The question here is at which biaxial strain in the (001) plane the band gap of HfSiO4 (Cmmm) reaches 1.89 eV, within 0.01 eV. We answer it with WC calculations in ABINIT. We relaxed the structures with PBE first and then ran the calculations on them. Only a fixed set of settings is available for runs, namely -3, -2, -1 and 0 %.

The first run, at 0 %, gives 1.75 eV. With the first run at one end of the range and its value too low, the remaining choices all lie on one side. Running -2 % gives 1.89 eV. With that, the result is inside the tolerance and no further runs are needed.